This brief looks for the pressure at which YOF (R-3m) has a minimum direct gap of 5.165 eV, to within 0.005 eV. The calculations use PBE and are run with ABINIT 10.8.3. These calculations start from structures that had already been relaxed with PBEsol. For reference, the available settings are 0, 2.5, 5 and 10 GPa, and no others.

We begin at 0 GPa, which gives 5.072 eV.

Since the first run already used the outermost setting and fell short, only one side of the range is left to try. With 2.5 GPa, the value comes out at 5.099 eV.

A linear estimate based on the two most recent runs points to about 8.6 GPa. Running at the nearest setting, 10 GPa, gives 5.168 eV.

With this, the target of 5.165 eV is reached within the tolerance, and no further runs are needed.